The question is which of 8 crystals of the Cu3Au type that contain molybdenum has an elastic constant C44 of 81.08 GPa, within 2.00 GPa. The elastic constant C44 is calculated with PBEsol in VASP, for one candidate at a time.

The following table collects known values. It lists the mean nearest-neighbour distance of each candidate, as found in earlier calculations.

\begin{tabular}{lr}
\hline
candidate & mean nearest-neighbour distance (Å) \\
\hline
Ru3Mo & 2.693 \\
PtMo3 & 2.775 \\
PdMo3 & 2.769 \\
CuMo3 & 2.725 \\
AlMo3 & 2.779 \\
NiMo3 & 2.709 \\
Fe3Mo & 2.517 \\
Co3Mo & 2.503 \\
\hline
\end{tabular}

For crystals of the Cu3Au type that contain molybdenum, a larger mean nearest-neighbour distance mostly goes with a lower elastic constant C44. The search uses this as a guide.

1. The first calculation is for CuMo3. Its elastic constant C44 is 155.94 GPa.
2. Since this is too high, AlMo3 is chosen next. Its mean nearest-neighbour distance, 2.779 Å, is larger. It gives 79.89 GPa.

So this crystal meets the target of 81.08 GPa. The search stops.